The task is to find, among 13 crystals that contain chromium, a crystal whose maximum atomic spin moment is 1.9 μB, allowing a deviation of 0.2 μB. We calculate the candidates one after another with PBEsol in CP2K 2026.2. The crystal structures used here had previously been relaxed with PBE.

The following table gives the density of states near the Fermi level for every candidate. These values were obtained in earlier calculations.

```
candidate	structure	DOS within 0.2 eV of the Fermi level (states/eV per atom)
CrFeBP	Pmn2_1	1.330
TiTa2CrN4	P3m1	0.532
Nb3Cr2N5	C2/m	0.463
Ta2CrRuN4	P3m1	0.744
CrSi2	fluorite	0.543
Zn2CrTe3	Imm2	0.411
Nb4CrCN4	R3m	0.417
ZrCrRu2	P4/mmm	1.867
MnCrTe2	R3m	0.469
CrMoN2	R-3m	0.556
HfTiCrN3	P3m1	0.398
HfTa2CrN4	P3m1	0.503
TaCrN2	P-6m2	0.607
```

Earlier results for crystals that contain chromium show that those with a higher density of states near the Fermi level mostly have a smaller maximum atomic spin moment. We use this trend to guide our choice. For the first run we choose Nb4CrCN4, and obtain 2.7 μB. The result exceeds the target. Following the rule of thumb, we move to a higher density of states near the Fermi level and calculate TaCrN2, whose density of states near the Fermi level is 0.607 states/eV per atom. The result is 0.9 μB. If we draw a straight line through the last two results, we expect the target near a density of states near the Fermi level of 0.501 states/eV per atom. The closest remaining crystal is HfTa2CrN4 (0.503 states/eV per atom), which yields 2.0 μB. This is the crystal we were looking for, and the search ends here after three runs.